To find which of 12 crystals of space group P-3m1 that contain platinum has a mean nearest-neighbour distance within 0.010 Å of 2.567 Å, I calculated the candidates in turn with EAM, using LAMMPS 22 Jul 2025. I already had the mean atomic mass for all of them:

\begin{tabular}{lr}
\hline
candidate & mean atomic mass (u) \\
\hline
FePt5 & 171.9 \\
NiPt & 126.9 \\
Fe2Co3Pt & 80.6 \\
Cu5Pt & 85.5 \\
Fe2Pt & 102.3 \\
Fe3Co2Pt & 80.1 \\
Fe2Ni9Pt & 69.6 \\
Co2Ni9Pt & 70.1 \\
Ag5Pt & 122.4 \\
PdPt & 150.8 \\
AgPt & 151.5 \\
Fe8Ni3Pt & 68.2 \\
\hline
\end{tabular}

The choice was guided by earlier results on crystals of space group P-3m1 that contain platinum: those with a higher mean atomic mass mostly also have a larger mean nearest-neighbour distance.

First up was Fe2Co3Pt, at 2.423 Å. Too low. Next I took NiPt, whose mean atomic mass is higher (126.9 u), and got 2.510 Å. A straight line through the last two results puts the target at a mean atomic mass of about 157.2 u. Of the crystals left, AgPt comes nearest (151.5 u), and it gave 2.751 Å. Too high. Next I took PdPt, whose mean atomic mass is lower (150.8 u), and got 2.731 Å. After four runs, I have to stop the search without a match. Going by the results so far and the rule I used to pick candidates, the crystal we want should have a mean atomic mass between 126.9 u and 150.8 u, but none of the candidates I haven't tried yet falls in that range. The closest I got was NiPt's, at 2.510 Å.